# Choice of pressure for a target mean nearest-neighbour distance of Ni3PtSi3Ge (Pm)

Target: a mean nearest-neighbour distance of 2.3299 Å for Ni3PtSi3Ge (Pm), within 0.0020 Å. The pressure is varied, and each run is calculated with PET-OMat-S in UPET 0.3.1. Calculations are available only at 0, 3, 6 and 9 GPa.

Starting at 0 GPa, the result is 2.3415 Å. The value so far is too high. Since pressure usually brings the atoms closer together, the next setting is 3 GPa, which gives 2.3310 Å. This lies within the tolerance, and the search is complete.